**Locating the pressure at which Ca2LiOsO6 (Fm-3m) attains a given lattice parameter a**

The aim was to find the pressure for which Ca2LiOsO6 (Fm-3m) has a lattice parameter a of 7.64 Å, to a tolerance of 0.01 Å. Calculations were carried out with PBE in the unnamed code. Runs are available at 0, 3, 6 and 12 GPa and at no other settings.

The search started at 0 GPa, where the value obtained was 7.72 Å.

The next setting, 6 GPa, was selected on physical grounds: the value so far was too high, and pressure usually shortens the lattice parameters. This run gave 7.59 Å.

The last two results, joined by a straight line, point to about 3.7 GPa. A calculation at the nearest available setting, 3 GPa, gave 7.65 Å.

The result is within the tolerance, and no further runs were needed. In total the search took three runs.